At which biaxial strain in the (001) plane does the volume per atom of Fe2Pd3Pt3 (P4mm) reach 14.535 Å³, within 0.010 Å³? Calculations with PBE in VASP 6.6.1 answer this question. Calculations can only be run at -2.25, -1.5, -0.75 and 0 %.

With the first setting, 0 %, the value is 14.802 Å³. It is known that stretching a crystal usually gives it more volume. As the current value is too high, the next setting is −1.5 %, and it gives 14.630 Å³. The last two runs, joined by a straight line, point to about −2.33 %. Taking the nearest setting, −2.25 %, gives 14.541 Å³. The target of 14.535 Å³ is met within the tolerance, and no further runs are needed.